# Search for the thickness of a film with (110) faces that yields a specified ionisation energy in AlAs (zinc blende)

The question addressed here is which thickness of a film with (110) faces yields an ionisation energy of 5.626 eV for AlAs (zinc blende), within 0.002 eV. It is answered by r2SCAN calculations in GPAW. The structures used here were obtained from a previous relaxation with PBE. The settings accessible to the calculations are restricted to 4.1, 8.1, 12.2 and 16.2 Å.

At 8.1 Å, a value of 5.667 eV is obtained. With the value too high and the direction of change not yet known, a second setting, 4.1 Å, is tried. This gives 5.917 eV. The last change moved the result away from the target. The setting is therefore changed in the opposite direction, to 12.2 Å, which gives 5.631 eV. The change moved the result towards the target without reaching it, so the setting is advanced further to 16.2 Å. This gives 5.625 eV. This result meets the target within the tolerance. The search was accordingly concluded, four runs having been made in all.